We run Quantum ESPRESSO with PBEsol at several values of the biaxial strain in the (0001) plane until the in-plane stress of Ta4Nb3C7 (R-3m) lies within 2.00 GPa of -9.44 GPa. Runs are possible only at -3, -1.5, +1.5 and +3 %, and the search therefore stays within this set.

We begin with a run at -3 %. It gives -20.79 GPa. The current value is too low. Since more stretching needs more tensile stress, the search moves to +1.5 %, which gives 8.96 GPa.

The last two runs define a line that meets the target at roughly -1.3 %. We take the nearest setting, -1.5 %, and get -9.89 GPa. The value falls within the tolerance. We stop the search.

The table that follows gives the complete list of runs, ordered as we perform them.

| strain (%) | in-plane stress (GPa) |
|---|---|
| -3 | -20.79 |
| 1.5 | 8.96 |
| -1.5 | -9.89 |